Aim: find the biaxial strain in the (010) plane at which TiTa2NbC4 (Cm) has a volume per atom of 10.826 Å³, within 0.040 Å³. Calculations with SevenNet-l3i5 in SevenNet 0.13.0. Runs can be set up at -3, -1.5, 0, +1.5 and +3 %. Intermediate settings are not possible.

First run at 0 %: 11.036 Å³. So far the value is too high. The next run uses -1.5 %, chosen because stretching a crystal usually gives it more volume. It gives 10.829 Å³. That meets the target 10.826 Å³ within tolerance. Search stopped after two runs.